Matching a required band gap of NaYSe2 (R-3m) through the biaxial strain in the (0001) plane

I wanted to know at which biaxial strain in the (0001) plane the band gap of NaYSe2 (R-3m) would come to 1.720 eV, within 0.010 eV. This was worked out with PBEsol calculations in ABINIT. Calculations could be done only for the settings -2.4, -1.6, -0.8 and 0 %, and no values between or beyond these were available.

The search began at −1.6 %, with a result of 1.572 eV. The value was below the target. Since one run could not show the direction, a second run was made at −2.4 %, which gave 1.488 eV. A linear estimate from the last two runs put the target at about −0.19 %. The closest setting available was 0 %, and the run there gave 1.723 eV. This was within the tolerance of the target, so the search ended.

For reference, the runs from this section were collected in the following table in the order they were made.

| strain (%) | band gap (eV) |
|---|---|
| −1.6 | 1.572 |
| −2.4 | 1.488 |
| 0 | 1.723 |